For AlAs (zinc blende), the question was at which thickness of a film with (110) faces its ionisation energy would equal 5.318 eV, to within 0.003 eV. Runs with PBE in ABINIT 10.8.3 were made to answer it. Only the settings 4.1, 8.1, 12.2 and 16.2 Å were available for the runs.

The first run, at 12.2 Å, gave 5.325 eV.

The value lay above the target, but one run did not indicate the direction of change. A second run at 16.2 Å gave 5.318 eV. This met the target within the tolerance, which concluded the search.